At which pressure does the minimum direct gap of SrZrAl2O6 (R32) come to 3.676 eV, within 0.006 eV? This was determined from PBEsol calculations in GPAW 26.7.0. Only the settings 0, 4, 8, 12 and 16 GPa are accessible in the present set of runs.

A first calculation at 0 GPa results in 3.583 eV.

4 GPa was tried next, because the first run, made at the end of the range of settings, gave a value that was too low and left candidates on one side only. It gave 3.621 eV.

At 8 GPa, the setting closest to the linear estimate of 9.8 GPa, the result is 3.648 eV.

Linear estimation from the last two results places the target near 12.1 GPa, so we ran 12 GPa, which yields 3.675 eV.

No further settings were tried, as this value falls within the tolerance. The search thus required four runs.

The runs described above are listed below in the order in which they were performed.

```
pressure (GPa)  minimum direct gap (eV)
0                                 3.583
4                                 3.621
8                                 3.648
12                                3.675
```